**Finding the biaxial strain in its plane that gives Hf3TiSe7S (single layer) a desired band gap**

The question addressed here is at which biaxial strain in its plane the band gap of Hf3TiSe7S (single layer) reaches 0.57 eV, within 0.02 eV, and it is answered by LAK calculations in VASP. Before these calculations were carried out, the crystal structures had been relaxed with a different method, PBEsol. Calculations are available only at 0, +1, +2 and +4 %, so the answer can be given only in terms of these settings.

At 0 %, the initial run produces 0.51 eV. The opening run used a setting at the limit of the range, and its value turned out to be too low. This left only one side of the range open, so the search moved on to +2 %, where the value was 0.69 eV. From a straight line through the last two results, the target should be reached at about +0.7 %, and the run at the nearest available setting, +1 %, yields 0.61 eV. At this point the search stops without success. The results for 0 % and +1 % enclose the target of 0.57 eV, yet these neighbouring settings both miss the tolerance. Of the two, +1 % comes closest with 0.61 eV, and a linear estimate between them puts the target at approximately +0.6 %.